Selection of a crystal from crystals of space group I-42d by its estimated Vickers hardness

Among 8 crystals of space group I-42d, one with an estimated Vickers hardness of 7 GPa is sought. The tolerance is 1 GPa. Calculations use PBEsol in Quantum ESPRESSO and cover one candidate per run.

The following table gives the bulk modulus of the candidates. These values come from earlier calculations.

| candidate | bulk modulus (GPa) |
|---|---|
| B2PN | 243 |
| GaAlN2 | 195 |
| Al2AsP | 79 |
| GaInN2 | 161 |
| In2AsP | 61 |
| GaBAs2 | 99 |
| GaInAs2 | 62 |
| GaAlAs2 | 71 |

Guide for the search: earlier results for crystals of space group I-42d. In these, the estimated Vickers hardness is mostly higher where the bulk modulus is higher.

B2PN is calculated first. It gives 34 GPa.

The last result is too high. A crystal with a lower bulk modulus is next. This is In2AsP, with a bulk modulus of 61 GPa. It gives 4 GPa.

A linear estimate from the last two results gives a bulk modulus of about 79 GPa. The closest remaining candidate is Al2AsP, with 79 GPa. Its result is 6 GPa.

The condition is fulfilled by this crystal. No further candidates are examined.